We look for a crystal among 11 crystals that contain phosphorus with a band gap of 0.598 eV. A result within 0.050 eV counts. Each candidate is calculated on its own with PBE+D3 in SIESTA 5.4.2. The structures used here come from an earlier relaxation with PBE. For each candidate, the mean atomic mass is known in advance. The values are listed here.

```
candidate   structure  mean atomic mass (u)
Al4AsP3            Cm                    34
Ga10SbAsP8         Pm                    57
InB2P3             R3                    38
InP          wurtzite                    73
Al3As2P          P3m1                    44
Ga5As3P2          R3m                    64
ZnGeP2          I-42d                    50
InBSbP           P3m1                    70
In10SbAsP8         Pm                    80
Ga4As3P          Amm2                    67
Al2AsP             Cm                    40
```

Among crystals that contain phosphorus, a higher mean atomic mass mostly goes with a smaller band gap. This is known from earlier results. It guided my choice.

Our first candidate is ZnGeP2, with a calculated band gap of 1.213 eV. This is too high. So we pick a crystal with a higher mean atomic mass: InBSbP, with 70 u. It gives 0.314 eV. Fitting a straight line to the last two results, we expect the target at a mean atomic mass of about 64 u. The best match left is Ga5As3P2, with 64 u. This gives 0.728 eV. The last two results give a linear estimate of about 66 u for the mean atomic mass. Among those left, Ga4As3P is nearest, at 67 u. It gives 0.571 eV. This is within the tolerance. So this crystal is the one, found after four runs.